Finding the share of N replaced by C at which HfN (rock salt) reaches a target density of states near the Fermi level

The question is which share of N replaced by C gives HfN (rock salt) a density of states near the Fermi level of 0.26 states/eV per atom, with a tolerance of 0.01 states/eV per atom. revPBE calculations in FLEUR settle it. The crystal structures were relaxed beforehand with PBE. Runs are restricted to 0, 25, 50, 75 and 100 %, and the search is confined to these settings.

The search begins at 100 %, with a result of 0.14 states/eV per atom. The opening run, at the extreme setting, gave a value below the target. That leaves settings on a single side, and 50 % came next, with a result of 0.23 states/eV per atom. Drawing a straight line through the last two results puts the target near 33 %. The run at 25 %, the nearest setting, gives 0.26 states/eV per atom. That result is within the tolerance, and the search stops after three runs.